The task: find the biaxial strain in the (0001) plane at which K4ZnAs2 (R-3m) has a density of 2.391 g/cm³, give or take 0.006 g/cm³. Each trial is a PET-MAD-S 1.6 calculation run in UPET 0.3.1. For this exercise, a calculation can be done at -1, 0, +1 and +2 %, but not in between or beyond these values.

Our first try is at 0 %, and it comes out at 2.434 g/cm³. The current value is too high, and stretching a crystal usually lowers its density. Both together point to +2 % as the next setting. Running it gives 2.358 g/cm³. From the last two results, a straight line suggests about +1.1 %. So we try +1 %, the nearest available setting. The result is 2.394 g/cm³. The result falls within the tolerance, so the search is finished after three runs.